Calculations with PBEsol, run in VASP, are used to find the thickness of a film with (11-20) faces that brings the surface energy of MgBeSe2 (P3m1) to 0.340 J/m², allowing 0.004 J/m² either way. The calculations can only be run at a fixed set of settings, however: 5.8, 7.8, 9.7 and 11.6 Å.

The first run, at 9.7 Å, gives 0.329 J/m². The value falls short of the target. With only one point, the direction is not yet clear, so we try 5.8 Å next, which yields 0.395 J/m². The target lies between the results at 5.8 Å and 9.7 Å, so the next run is at 7.8 Å, between the two. It gives 0.339 J/m². That is within the tolerance, so the search stops here.